We want to find the biaxial strain in the (001) plane at which Ga2AsP (P-4m2) has a mean nearest-neighbour distance of 2.4521 Å, give or take 0.0010 Å. To get there, we run PBE in Quantum ESPRESSO. We can only run it at 0, +1, +2 and +3 %, so those are the settings to pick from.

Our first run is at 0 %, and it comes out at 2.4217 Å.
So far the result is too low. The physics helps here: stretching a crystal usually moves its atoms apart. Following that, we pick +1 %, which comes out at 2.4315 Å.
A straight line through the last two runs hits the target at about +3.1 %. The nearest setting we can use is +3 %, which gives 2.4515 Å.
That lands inside the tolerance around the target of 2.4521 Å, so we stop.